Searching oxygen vacancies in crystals that contain oxygen for a chosen defect formation energy

This part looks for a crystal among 13 oxygen vacancies in crystals that contain oxygen whose defect formation energy is 5.86 eV, with a tolerance of 0.10 eV. Candidates are calculated one after the other with PBE, using the unnamed code. Earlier calculations give the maximum shift of a host atom for every candidate, as shown in the following table.

| candidate | crystal structure | defect | max. shift of a host atom (Å) |
|---|---|---|---|
| Ba3Zr2O7 | I4/mmm | O vacancy (site 3 of 3), cell of 23 atoms | 0.107 |
| CaGa4O7 | C2/c | O vacancy (site 3 of 4), cell of 23 atoms | 0.277 |
| ZrHf3O8 | P-42m | O vacancy (next to 1 Hf and 1 Zr), cell of 47 atoms | 0.262 |
| MgZnW2O8 | P2 | O vacancy (site 3 of 4), cell of 23 atoms | 0.194 |
| KBrO3 | R3m | O vacancy, cell of 44 atoms | 0.311 |
| Ba2SrTi3O9 | Pmm2 | O vacancy (site 1 of 6), cell of 29 atoms | 0.241 |
| MgZnO2 | P3m1 | O vacancy (next to 3 Mg and 1 Zn), cell of 35 atoms | 0.311 |
| MgGa2O4 | Imma | O vacancy (next to 3 Ga and 1 Mg), cell of 27 atoms | 0.261 |
| La2Lu2Y2O9 | P3m1 | O vacancy (next to 3 La, 3 Lu and 6 O), cell of 44 atoms | 0.076 |
| Mg2Zn5O7 | R3m | O vacancy (site 6 of 7), cell of 41 atoms | 0.166 |
| TiO2 | Fd-3m | O vacancy, cell of 23 atoms | 0.149 |
| ZnSn2O3 | – | O vacancy (next to 1 Sn and 3 Zn), sheet, cell of 35 atoms | 1.097 |
| ZnCr2O4 | I4_1/amd | O vacancy, cell of 27 atoms | 0.368 |

For oxygen vacancies in crystals that contain oxygen, previous calculations suggest that a larger maximum shift of a host atom usually goes together with a smaller value of the defect formation energy. The search made use of this trend.

The first calculation is for the O vacancy in MgZnO2 and gives 5.23 eV. Since the result is below the target, a crystal with a smaller maximum shift of a host atom is chosen next. This is the O vacancy in MgZnW2O8, whose maximum shift of a host atom is 0.194 Å, and it gives 5.87 eV. With 5.87 eV, the O vacancy in MgZnW2O8 is close enough to 5.86 eV, and the search ends after two runs.